Which pressure gives Zn6Te2Se3S (P3m1) a lattice parameter c of 19.7493 Å within 0.0200 Å? Calculations with PW91 in VASP answer this. The accessible settings are limited to 0, 1.5, 3 and 4.5 GPa.

At 0 GPa, the first calculation yields 20.2198 Å. Because pressure usually shortens the lattice parameters, a value that is too high points to 3 GPa as the next setting. That run gives 19.8962 Å. A linear estimate from the last two points gives about 4.4 GPa. The closest setting available, 4.5 GPa, gives 19.7581 Å. The tolerance is met, and the search concludes.